Among 10 crystals with the rock-salt structure that contain antimony, a crystal is sought whose density equals 13.018 g/cm³, within 0.300 g/cm³. Each candidate is calculated in turn with LDA in the unnamed code.

Listed below is the mean atomic mass of each candidate, known before the search.

```
candidate	mean atomic mass (u)
PtSb	158.42
InSb	118.29
SbAs	98.34
BiSb	165.37
LaSb	130.34
PbSb	164.48
YSb	105.33
MoSb	108.86
SnSb	120.23
ReSb	153.99
```

For crystals with the rock-salt structure that contain antimony, earlier results indicate that the density is mostly higher where the mean atomic mass is higher. This trend guides the choice. Calculation begins with SbAs, which gives 6.955 g/cm³. This is too low, so a crystal with a higher mean atomic mass comes next: PtSb, whose mean atomic mass is 158.42 u. It gives 13.126 g/cm³. The target is met by PtSb, which gives 13.126 g/cm³. In total, two runs were needed.